This brief records a search among 9 films that contain gallium for an electron affinity of 3.80 eV (tolerance 0.03 eV). Each candidate is calculated in turn with VASP 6.6.1 at the TPSS level. The structures used here are those obtained from an earlier relaxation with PBE.

For each candidate, the band gap has already been calculated. These values are as follows.

| candidate | crystal structure | film | band gap (eV) |
|---|---|---|---|
| Al2Ga4Sb4AsP(010) | – | 9 Å, P at the surface | 0.8 |
| Al2GaSb3(010) | Imm2 | 19.8 Å | 0.7 |
| Al2Ga3SbN6(100) | – | 10 Å, Sb at the surface | 2.3 |
| Ga4AsP2N(100) | – | 8 Å, N at the surface | 1.5 |
| Ga2AsP(100) | – | 8 Å, As at the surface | 1.6 |
| Al5GaAs4P2(010) | Cm | 18.0 Å | 1.0 |
| GaAlN2(100) | – | 10 Å, Al at the surface | 2.4 |
| AlGaInAs3(100) | Imm2 | 8.3 Å | 1.1 |
| AlGaIn2N4(11-20) | P3m1 | 5.1 Å | 0.7 |

Earlier results for films that contain gallium show that those with a larger band gap mostly have a smaller electron affinity. This relation guides the choice of the next candidate.

1. For the first candidate, Al5GaAs4P2(010), the electron affinity comes out as 4.30 eV.
2. The result is too high, so a crystal with a larger band gap is taken next: Ga2AsP(100), with a band gap of 1.6 eV. It gives 3.72 eV.
3. A straight line through the last two results puts the target at a band gap of about 1.5 eV. Of the remaining candidates, Ga4AsP2N(100) comes closest (1.5 eV), and it gives 3.90 eV.

Result: no crystal found. Judging by the results so far and the rule that guided the search, the band gap of the sought crystal is expected to lie between 1.5 eV and 1.6 eV. No untried candidate lies in this interval. The closest result was 3.72 eV, for Ga2AsP(100).